# Which of the crystals that contain aluminium has the wanted density

Here we search 9 crystals that contain aluminium for a density of 4.31 g/cm³, allowing 0.10 g/cm³. The calculations use r2SCAN in VASP 6.6.1 and treat one candidate at a time.

Below, the candidates are listed with their mean atomic mass, which we know beforehand.

| candidate | structure | mean atomic mass (u) |
|---|---|---|
| Ti6CrAlC4 | P-6m2 | 35 |
| InAlN2 | P4/mmm | 42 |
| AlGa4Sb4As | Cm | 87 |
| Zr2AlB6 | R-3m | 30 |
| AlIn2AsN4 | I-4 | 48 |
| AlPd | CsCl type | 67 |
| Al4CoPtRu2 | Cmmm | 71 |
| AlIn4As5 | I-4m2 | 86 |
| ScAl2SiNO | R-3m | 26 |

To choose among the candidates, we use a trend seen in earlier results for crystals that contain aluminium: those with a higher mean atomic mass mostly show a higher density. Our starting candidate is ScAl2SiNO. Its density turns out to be 3.21 g/cm³. We are below the target, and a crystal with a higher mean atomic mass comes next: InAlN2, at 42 u. Its result is 6.56 g/cm³. A linear estimate gives a mean atomic mass of about 31 u. Among the remaining candidates, Zr2AlB6 comes closest at 30 u. It gives 5.16 g/cm³. At this point the search has found no crystal that fits. The wanted mean atomic mass should lie between 26 u and 30 u, as the results and the guiding rule indicate, and no candidate left to try lies in that range. Across three runs, the closest value was 5.16 g/cm³, for Zr2AlB6.